The band gap of 9 crystals of space group Pc is calculated one candidate at a time, with GLLB-SC in GPAW 26.7.0, until one comes within 0.10 eV of 2.65 eV. The structures used here had been relaxed previously with a separate method, PBE. The candidates and their known mean atomic mass are listed below.

| candidate | mean atomic mass (u) |
|---|---|
| MgZnSi2N4 | 25.24 |
| YGa3N4 | 44.26 |
| Zn2SiSnN4 | 41.70 |
| Mg2GeSnN4 | 37.00 |
| Zn2GeSnN4 | 47.27 |
| HfTiO4 | 48.39 |
| ZrTiO4 | 33.85 |
| Ga3AlN4 | 36.52 |
| AlGaIn2P4 | 56.28 |

In selecting candidates, use was made of the observation that crystals of space group Pc with a higher mean atomic mass mostly have a smaller band gap, according to earlier results.

The first calculation, for Ga3AlN4, yields a band gap of 3.67 eV. The result lies above the target, so Zn2SiSnN4, whose mean atomic mass is higher at 41.70 u, is calculated next. It yields 2.62 eV. Its value lies within the tolerance, and it is thus the crystal sought.